The task is to find, among 12 crystals that contain zinc, a crystal with a volume per atom of 27.04 Å³ within 0.70 Å³. We use r2SCAN in GPAW and treat the candidates one by one.

Each candidate comes with a known mean atomic mass, listed here.

```
candidate,mean atomic mass (u)
ZnHgTeS (P3m1),106
ZnCd2TeSe2 (P3m1),96
ZnIn2GeO6 (P-6m2),46
Ca2ZnO3 (P-6m2),32
ZnCdTe2 (P-4m2),108
Cu2ZnSnS4 (I-42m),55
ZnAg2SiS4 (I-42m),55
ZnCo6P4 (P-6m2),49
ZnIn2Se4 (Aem2),87
CaZn2O3 (P3m1),36
HfZn3AlGa2 (C2/m),77
Mg3Zn3Se4O2 (R32),51
```

Among crystals that contain zinc, a higher mean atomic mass mostly goes with a larger volume per atom, as earlier results show. The search uses this relation to choose its candidates.

We take CaZn2O3 first and obtain a volume per atom of 13.55 Å³. Too low a value calls for a higher mean atomic mass. With 87 u, ZnIn2Se4 fits, and its calculation yields 27.31 Å³. This crystal matches the target 27.04 Å³ and ends the search after two runs.